Finding a crystal with a wanted band gap among crystals of space group P1

In this example, the question is which of 10 crystals of space group P1 has a band gap of 2.774 eV, within 0.100 eV. We calculate the band gap for one candidate at a time, using HSE03 in VASP 6.6.1. The structures used here were relaxed beforehand with a different method, r2SCAN.

The mean atomic mass of each candidate is already known, as listed in the table below.

```
candidate      mean atomic mass (u)
Zr2HfTiO8                        45
AlGa6InN8                        42
Ga3InS6                          52
GaIn3S6                          61
AlGa2In3Sb6                     103
ZnCd4HgSe5S                      95
Al3Ga2InSb6                      89
ZnCu2GeTeSe3                     79
AlGaInSb3                        96
ScAl6Ga4InN12                    32
```

Since earlier results for crystals of space group P1 show that a higher mean atomic mass mostly comes with a smaller band gap, the mean atomic mass gives us a hint about where to look.

We begin with Zr2HfTiO8. Its calculated band gap is 4.512 eV. That is too high, so next is a crystal with a higher mean atomic mass: ZnCu2GeTeSe3, at 79 u. It gives 0.787 eV. Next, we draw a straight line through the last two results. It meets the target near a mean atomic mass of 61 u, so we take GaIn3S6, the closest remaining candidate at 61 u, and get 2.045 eV. From the last two results, a linear estimate points to a mean atomic mass of roughly 51 u. We try Ga3InS6, whose mean atomic mass of 52 u is nearest, and obtain 2.683 eV. This crystal matches the target, which ends the search after four runs.